Which of the 13 crystals of two elements has a mean nearest-neighbour distance of 2.940 Å? A result within 0.030 Å is accepted, and the mean nearest-neighbour distance is obtained for each candidate separately from HSE06 calculations in the unnamed plane-wave code. For all candidates, the mean atomic mass is known in advance. The values are as follows.

```
candidate     structure  mean atomic mass (u)
LiNi8            I4/mmm                 52.94
Sc3N2              R-3m                 32.58
In2Pt      antifluorite                141.57
Cu8W             I4/mmm                 76.91
VW            CsCl type                117.39
PbSe        zinc blende                143.09
Li2O               Pnma                  9.96
ZnS         zinc blende                 48.72
Ti2N          CdI2 type                 36.58
InAg7             Fm-3m                108.74
NbSe          NiAs type                 85.94
AlAg             P2_1/m                 67.43
Ti3Ga        Cu3Au type                 53.33
```

Among crystals of two elements, a higher mean atomic mass has mostly been found to go with a larger mean nearest-neighbour distance. The choice of candidates is guided accordingly.

1. The first candidate chosen is Ti3Ga. Its mean nearest-neighbour distance is calculated as 2.835 Å.
2. Since the result falls short of the target, the next candidate should have a higher mean atomic mass. AlAg is chosen (67.43 u), and 2.705 Å is obtained.
3. For AlAg, the value departs from the target instead of approaching it, which shows that the mean atomic mass is not the only factor. The search goes on. A value below the target calls for a crystal with a higher mean atomic mass. The choice falls on InAg7 (108.74 u), which yields 2.950 Å.

This crystal is therefore the one sought, and the search is ended.